Which of 11 crystals that contain tin has a formation energy of -0.57 eV/atom, within 0.10 eV/atom? I calculate the formation energy with PBEsol in Quantum ESPRESSO 7.5, one candidate at a time.

For each candidate, the volume per atom is available from earlier calculations:

```json
[
  {"candidate": "CuPdSn2 (P3m1)", "volume per atom (Å³)": 18.963},
  {"candidate": "ZrNi2Sn (P6_3/mmc)", "volume per atom (Å³)": 15.549},
  {"candidate": "GeSn2N4 (I-42d)", "volume per atom (Å³)": 12.725},
  {"candidate": "Si2Sn (P6/mmm)", "volume per atom (Å³)": 19.542},
  {"candidate": "Mg2Sn (antifluorite)", "volume per atom (Å³)": 25.414},
  {"candidate": "ZrSnO3 (P4mm)", "volume per atom (Å³)": 14.226},
  {"candidate": "Cu3Sn2Sb2 (Cm)", "volume per atom (Å³)": 19.717},
  {"candidate": "SnSiO4 (Cmmm)", "volume per atom (Å³)": 9.937},
  {"candidate": "ZrSnO4 (I4_1/amd)", "volume per atom (Å³)": 13.091},
  {"candidate": "LaTiAlSnO6 (F-43m)", "volume per atom (Å³)": 11.282},
  {"candidate": "Cu3AuSn4 (P2/m)", "volume per atom (Å³)": 19.332}
]
```

I chose candidates with this in mind: among crystals that contain tin, earlier results show that the formation energy is mostly higher where the volume per atom is larger. My first calculation is for SnSiO4 and gives -2.15 eV/atom. The result is too low. I move to a larger volume per atom and try ZrNi2Sn (15.549 Å³), which gives -0.57 eV/atom. With this result, the search is complete. This is the crystal I was after.